# Finding the pressure that gives La2AlFeO6 (Fm-3m) the wanted band gap

The question was at which pressure the band gap of La2AlFeO6 (Fm-3m) comes to 1.377 eV, within 0.004 eV. I answered it by calculations with r2SCAN in VASP. As it stands, we can compute results at 0, 2.5, 5 and 7.5 GPa and at no other settings.

The calculation at 0 GPa, the first of the series, gave 1.431 eV. With the extreme setting of the first run giving too high a result, every remaining candidate lay on a single side of it. Of these, 2.5 GPa was tried next, and the calculation returned 1.404 eV. A linear estimate based on the last two runs gives about 5.0 GPa, so I took the nearest available setting, 5 GPa. It gave 1.378 eV. With this result the target is met within the tolerance, after three runs.